This example shows how to search for the strain along [0001] under uniaxial stress that brings the uniaxial stress of AlGaSbAs (R3m) to −1.8 GPa, within 0.2 GPa. Each run is a PBEsol calculation in GPAW 26.7.0. Each calculation has to use one of the settings listed here: -2, -1, +1 and +2 %.

We begin at −1 %, which gives −1.1 GPa. At the moment the value is too high. It helps to recall that more stretching needs more tensile stress. Following this, we choose −2 %, and the result is −2.2 GPa. Between the neighbouring settings −2 % and −1 %, the result passes the target of −1.8 GPa, yet neither lands within the tolerance. The search therefore ends without a match. The nearest result is −2.2 GPa, for −2 %, and interpolating in a straight line puts the target at about −1.6 %.